Among 12 crystals that contain europium, we want one whose elastic constant C44 is 16.7 GPa, within 4.0 GPa. The elastic constant C44 is calculated for each candidate in turn, with MACE-MPA-0 in MACE 0.3.16. We already have the formation energy of every candidate from earlier calculations. The table sums it up.

```
candidate  structure  formation energy (eV/atom)
Eu2Al3In        R-3m                      -0.396
EuYAl6Ru4     P6/mmm                      -0.518
Eu2TeO          R-3m                      -2.066
Eu3In4Pd4      I-43m                      -0.600
CaEu         WC type                       0.004
EuZnS2          R-3m                      -1.250
EuTe       rock salt                      -1.714
EuZnCdP2        P3m1                      -0.657
EuSnN2          P3m1                      -0.277
SrEuTi2O6     P4/mmm                      -3.295
CaEuTi2O6     P4/mmm                      -3.260
Eu2ZrTiO6     P4/mmm                      -3.278
```

Earlier work on crystals that contain europium gives a useful rule of thumb: higher formation energy, mostly lower elastic constant C44. That is what steers the next pick. For the first candidate, SrEuTi2O6, the elastic constant C44 is 104.4 GPa. Since the value is too high, we try EuSnN2, which has a higher formation energy of -0.277 eV/atom. Result: 5.6 GPa. Linear estimate from the last two results: a formation energy of about -0.616 eV/atom. Among the candidates left, Eu3In4Pd4 is closest (-0.600 eV/atom) and gives 18.3 GPa. This is the crystal we were looking for, so the search stops after three runs.